The question is at which share of Zn replaced by Mg the density of Zn2SnO4 (spinel) reaches 6.1 g/cm³, within 0.1 g/cm³. I answer it with r2SCAN+D3(BJ)-ATM calculations in the unnamed plane-wave code. I can run the calculations only at the following settings: 0, 25, 50, 75 and 100 %.

At 50 %, the first calculation yields 5.7 g/cm³. This is too low. With only one run, I cannot tell which way to go, so I try 100 % next. It gives 4.9 g/cm³.

A straight line through the last two runs reaches the target at about 25 %. The nearest available setting is 25 %, which gives 6.1 g/cm³. That meets the target of 6.1 g/cm³ within the tolerance, and the search ends after three runs.

Below, the runs described in this protocol are given in the order in which I made them.

| share replaced (%) | density (g/cm³) |
|---|---|
| 50 | 5.7 |
| 100 | 4.9 |
| 25 | 6.1 |